### Choosing one of the crystals that contain magnesium by its Debye temperature

My aim was to find a crystal among 10 crystals that contain magnesium with a Debye temperature of 224 K, allowing a deviation of 10 K. Each candidate was calculated separately with PBEsol in VASP.

For every candidate the mean atomic mass was known beforehand, as shown in the table.

| candidate | structure | mean atomic mass (u) |
|---|---|---|
| MgHgSe2 | P6_3mc | 95.71 |
| Mg3ZnO4 | Cm | 25.29 |
| Mg3CdSeS3 | Pmm2 | 45.06 |
| MgZn2CdSe4 | Pm | 72.92 |
| MgCd3Te4 | Cm | 108.99 |
| MgZnSeS | R3m | 50.18 |
| Mg3Hg2S5 | I-4m2 | 63.44 |
| KMgH3 | cubic perovskite | 13.29 |
| Mg5ZnSe6 | C2/m | 55.06 |
| LiMg | P4/mmm | 15.62 |

For crystals that contain magnesium, earlier results suggest that the Debye temperature is mostly lower when the mean atomic mass is higher. I used this rule to pick candidates. I began the search with KMgH3 and obtained 617 K. The value was too high. I therefore picked MgHgSe2, with a higher mean atomic mass of 95.71 u, and got 173 K. The value was too low. I therefore picked MgZn2CdSe4, with a lower mean atomic mass of 72.92 u, and got 233 K. So this is the crystal I was searching for, and I stopped at this point.